Tuning the in-plane stress of Al4AsP3 (Pm) by biaxial strain in the (100) plane

We search for the biaxial strain in the (100) plane at which the in-plane stress of Al4AsP3 (Pm) reaches 1.490 GPa within 0.200 GPa, computing each run with GFN1-xTB in tblite. We restrict the calculations to the settings -1.5, -0.75, +0.75 and +1.5 %, since the setup admits no others.

At -0.75 %, the first calculation yields -1.002 GPa. The current value is too low. Since more stretching needs more tensile stress, the search moves to +0.75 %, which gives 0.975 GPa. The direction is right and the step too small. We run next at +1.5 %, which yields 1.869 GPa. Neither +0.75 % nor +1.5 % gives a result within the tolerance, although the target of 1.490 GPa lies between them and no setting exists in between. The closer of the two is +1.5 % with 1.869 GPa. Drawing a straight line between both results, we estimate +1.18 %.